# Search for the share of O replaced by S that gives W2MoO9 (Cmmm) the wanted formation energy

At which share of O replaced by S does the formation energy of W2MoO9 (Cmmm) reach −0.0817 eV/atom, within 0.0100 eV/atom? This was determined with PBEsol calculations in GPAW. At 0, 33.3, 66.7, 88.9 and 100 %, and at no other setting, runs could be performed.

Starting at 88.9 %, the calculation yields −0.1130 eV/atom. With the result too low and no direction yet known, a second calculation at 66.7 % gives −0.7456 eV/atom.

That step led away from the target. On the other side, at 100 %, the value is −0.0809 eV/atom. Since this is within the tolerance, no further runs are needed, and the search is complete after three runs.